Which biaxial strain in the (001) plane gives BiSbTe2Se (Cm) a density of 7.01 g/cm³, within 0.02 g/cm³, is the question here, and calculations with PBE+D3(BJ) in VASP settle it. Only the settings -2, -1, 0, +1 and +2 % enter the calculations, so the answer must come from among them.

We begin at 0 % and obtain 7.17 g/cm³. The current result is too high, and stretching a crystal usually lowers its density. The next run therefore uses +1 % and yields 7.10 g/cm³. A straight line through the last two runs reaches the target at about +2.3 %. The nearest available setting is +2 %, and it gives 7.02 g/cm³. With this result inside the tolerance, the search concludes.